# Determination of the pressure at which AlInO3 (cubic perovskite) attains a target change in volume per atom

The pressure at which the change in volume per atom of AlInO3 (cubic perovskite) reaches -1.89 %, within 0.10 %, was sought by calculations at the r2SCAN level with the unnamed code. For this search, computations are limited to the settings 2, 4, 6 and 8 GPa.

At 2 GPa, a value of -0.95 % was obtained in the first run. A value above the target was obtained in the first run, which used a setting at one end of the range. The search is therefore continued on the one remaining side, with 4 GPa. The result is -1.85 %. This lies within the tolerance, and the search is ended.